The aim is to find the pressure at which Ti (hcp) has a mean nearest-neighbour distance of 2.801 Å, within 0.005 Å. The mean nearest-neighbour distance is calculated with PBEsol in VASP 6.6.1. Calculations are available only at 0, 5, 10 and 15 GPa.

The first run, at 15 GPa, gives 2.740 Å.

So far the value is too low. The next setting, 5 GPa, is chosen on the side indicated by the fact that pressure usually brings the atoms closer together, and it gives 2.798 Å. This run is within the tolerance, and the search concludes after two runs.